Finding the number of layers that gives In2SeS (P3m1) a prescribed band gap

The band gap of In2SeS (P3m1) is to be brought to 1.86 eV, with a tolerance of 0.05 eV, by varying the number of layers. All values are obtained from HSE06@PBE calculations in GPAW. Before the values were computed, the structures were relaxed with PBE+D3(BJ). Calculations can be carried out at the following settings only: 1, 2, 3 and 4 layers.

The search is begun at 1 layer, where 2.46 eV is found.

The first run was made at the extreme setting, and the value obtained is too high. Only settings on one side remain, so 2 layers is taken next. It gives 1.86 eV.

This is within the tolerance, and the search is ended.